For HfSe2 (CdI2 type), the shear strain between [11-20] and [1-100] giving a mean nearest-neighbour distance of 2.6607 Å within 0.0007 Å is searched for, using rev-vdW-DF2 as implemented in VASP 6.6.1. The settings considered here are restricted to 0, +1.12, +2.25 and +3.38 %.

The first run, at +1.12 %, yields 2.6696 Å. Since the value is too high and the direction of change is not yet known, a second calculation is carried out at +2.25 %, yielding 2.6652 Å.

A linear estimate from the last two runs places the target near +3.4 %. The closest setting available is +3.38 %, and it yields 2.6608 Å. This lies within the tolerance, and the search was concluded after three runs.